Search over 11 crystals with the zinc-blende structure. Target band gap: 1.3 eV within 0.1 eV. Each candidate is a separate PW91 calculation in FLEUR. Structures come from an earlier relaxation with PBEsol.

Known mean atomic mass of each candidate:

| candidate | mean atomic mass (u) |
|---|---|
| ZnS | 49 |
| TiGe | 60 |
| BN | 12 |
| GeSn | 96 |
| ZnTe | 96 |
| SnC | 65 |
| GaP | 50 |
| FeGe | 64 |
| TaGe | 127 |
| SnS | 75 |
| GaBi | 139 |

The search relies on earlier results for crystals with the zinc-blende structure. In these, the band gap is mostly smaller where the mean atomic mass is higher.

The first candidate is TaGe. Its band gap comes out as 0.0 eV. That is too low. Next comes a crystal with a lower mean atomic mass: ZnTe, at 96 u. It gives 1.3 eV. This is the crystal the search was for. The search ends.